## Finding the biaxial strain in the (001) plane at which Ni3PtSi3Ge (Pm) reaches a target volume per atom

The task is to find the biaxial strain in the (001) plane at which Ni3PtSi3Ge (Pm) has a volume per atom of 13.21 Å³, to within 0.02 Å³. Calculations with PBEsol, performed in VASP 6.6.1, provide the answer. The setup permits calculations at -1, 0, +1 and +2 %, and no other values can be chosen.

A first calculation is made at 0 %. The result is 12.95 Å³. It is known that stretching a crystal usually gives it more volume. With the present value too low, the search therefore continues with +2 %, and the result is 13.20 Å³. This result lies within the tolerance of the target, and the search ends here.